The question is at which thickness of a film with (110) faces the electron affinity of Sc2AlN3 (I4/mmm) reaches 2.172 eV, within 0.030 eV. We answer it with r2SCANh calculations in the unnamed plane-wave code. Before these calculations, the structures had been relaxed with PBE. Only 4.4, 6.6, 8.8 and 11 Å are possible settings for a run here.

At 8.8 Å the result is 2.259 eV. This is above the target, and one run is not enough to know which way to move. At 11 Å the result is 2.339 eV. The result moved away from the target, so the next run is at 6.6 Å, the other way: 2.166 eV. This is close enough to 2.172 eV, within the tolerance. The search ends after three runs.